Selection of a crystal of prescribed mean nearest-neighbour distance from crystals that contain tungsten

For 11 crystals that contain tungsten, the mean nearest-neighbour distance is computed candidate by candidate with PET-MAD-S 1.6+D3(BJ) in UPET 0.3.1 until one reaches 2.626 Å within 0.020 Å.

Prior values of mean atomic mass for every candidate are given in the table below.

```json
[
  {"candidate": "WSeS (P6_3mc)", "mean atomic mass (u)": 98.29},
  {"candidate": "W3MoS2O6 (Cm)", "mean atomic mass (u)": 67.30},
  {"candidate": "W4Se7S (P3m1)", "mean atomic mass (u)": 110.02},
  {"candidate": "W2MoS6 (P3m1)", "mean atomic mass (u)": 72.89},
  {"candidate": "WTeSe (P-6m2)", "mean atomic mass (u)": 130.14},
  {"candidate": "InAgW2O8 (P2/c)", "mean atomic mass (u)": 59.86},
  {"candidate": "W2Se3S (P3m1)", "mean atomic mass (u)": 106.11},
  {"candidate": "Rb2WO4 (C2/m)", "mean atomic mass (u)": 59.82},
  {"candidate": "W3MoSe6S2 (Pm)", "mean atomic mass (u)": 98.78},
  {"candidate": "WMo3SeS7 (P3m1)", "mean atomic mass (u)": 64.59},
  {"candidate": "TaVWMoO11 (R3m)", "mean atomic mass (u)": 45.84}
]
```

Among crystals that contain tungsten, previous calculations indicate that those with a higher mean atomic mass mostly have a larger mean nearest-neighbour distance, which is used to select the next candidate.

1. The first calculation, for W2Se3S, yields 2.489 Å.
2. The result is too low. Next is a crystal with a higher mean atomic mass: W4Se7S, with 110.02 u. It gives 2.509 Å.
3. The last value lies below the target. Moving to a higher mean atomic mass, WTeSe (130.14 u) is calculated, and 2.629 Å is obtained.

With this result, the crystal matching the target of 2.626 Å is found.